This search covers 11 crystals of space group I-4m2 that contain oxygen. We seek a band gap of 4.01 eV within 0.20 eV. Each candidate is calculated in turn with r2SCAN in the unnamed code. The mean nearest-neighbour distance of the candidates, from earlier calculations, is listed below.

```
candidate   mean nearest-neighbour distance (Å)
NaLaTa2O7                                 2.034
CsRbOs4O12                                2.031
Hf2GeSnO8                                 1.883
TaGaO4                                    1.966
Hf2SiSnO8                                 1.834
LiLaNb2O7                                 2.012
MgZn4O5                                   1.970
Ta2Al3N3O4                                1.970
NbAlSiGeO8                                1.727
HfTiSiSnO8                                1.812
Ca2CrWO8                                  1.819
```

The choice follows a trend from earlier results for crystals of space group I-4m2 that contain oxygen: where the mean nearest-neighbour distance is larger, the band gap is mostly smaller.

For NaLaTa2O7, the first candidate, the band gap is 2.83 eV.

Below the target, the search moves to a smaller mean nearest-neighbour distance and takes TaGaO4 (1.966 Å). This gives 2.96 eV.

Since this is too low, a crystal with a smaller mean nearest-neighbour distance is taken next: Hf2SiSnO8, with a mean nearest-neighbour distance of 1.834 Å, which gives 4.20 eV.

It meets the target within the tolerance. The search ends after three runs.